### Finding the right biaxial strain in the (001) plane for a chosen mean nearest-neighbour distance in Pd3PtSiGe3 (Pm)

At which biaxial strain in the (001) plane does the mean nearest-neighbour distance of Pd3PtSiGe3 (Pm) reach 2.493 Å, within 0.001 Å? Calculations with PBE in the unnamed code can answer this. Runs were possible at a fixed set of settings only. These were -2, -1, 0, +1 and +2 %.

The search begins at 0 %, with a result of 2.499 Å.

The current value is too high. Here the physics helps, since stretching a crystal usually moves its atoms apart. The next setting is therefore −1 %. It gives 2.493 Å. That is within the tolerance, and the search ends.